The search covers 10 crystals that contain lead. Sought: an elastic constant C33 of 62 GPa within 6 GPa, calculated with MACE-MPA-0 in MACE, one candidate per run. Candidates and their formation energy from prior calculations:

| candidate | structure | formation energy (eV/atom) |
|---|---|---|
| La2TiPbO6 | R-3 | -2.96 |
| Sc2SnPbO6 | R3 | -2.56 |
| Ge4Pb | I-4m2 | 0.14 |
| In4SiPb | R3m | 0.18 |
| Si3Ge4Pb | P-4m2 | 0.12 |
| RuPbSO2 | P4/mmm | -0.59 |
| BePbN2 | I-42d | 0.05 |
| BeAg2PbSe4 | I-4 | -0.30 |
| HfRu2PbO6 | P4/mmm | -1.28 |
| NaLaPb2O6 | P4/mmm | -1.69 |

The choice of candidate relies on earlier results for crystals that contain lead, in which a higher formation energy mostly came with a lower elastic constant C33.

First run on Si3Ge4Pb: 78 GPa. Since the value is above the target, In4SiPb follows, with its higher formation energy of 0.18 eV/atom. It gives 36 GPa. A lower formation energy should raise the result. Candidate Ge4Pb (0.14 eV/atom) gives 67 GPa. This crystal meets the target within tolerance, found after three runs. End of search.